Using optB88-vdW in SIESTA, we will calculate the volume per atom of 12 crystals that contain tungsten one by one until we find one at 23.9 Å³, allowing a deviation of 0.6 Å³.

The following table shows the mean atomic mass of each candidate, known in advance.

```
candidate  structure  mean atomic mass (u)
TaWN2          P-6m2                 98.20
Ta3Nb4W         Pmmm                137.29
WTeSe          P-6m2                130.14
WSnSe4          P2/m                103.07
ZrWTe2S2       P-6m2                 99.06
WMoO4          P-6m2                 57.30
WMoSe4         P-6m2                 99.28
Ta5WC6          C2/m                 96.72
NbAlW2       Heusler                121.89
WMoS4          P-6m2                 68.01
WMoTe4         P-6m2                131.70
SrWO4         I4_1/a                 55.91
```

Earlier results for crystals that contain tungsten show that those with a higher mean atomic mass mostly have a larger volume per atom. We can use this to guide the choice.

1. First on the list is WMoTe4, which gives a volume per atom of 26.9 Å³.
2. Because the result is too high, we choose NbAlW2, whose mean atomic mass of 121.89 u is lower. Its result is 16.4 Å³.
3. From the last two results, a linear estimate points to a mean atomic mass of roughly 128.90 u. We try WTeSe, whose mean atomic mass of 130.14 u is nearest, and obtain 23.8 Å³.

Here we have found the crystal we wanted, after three runs.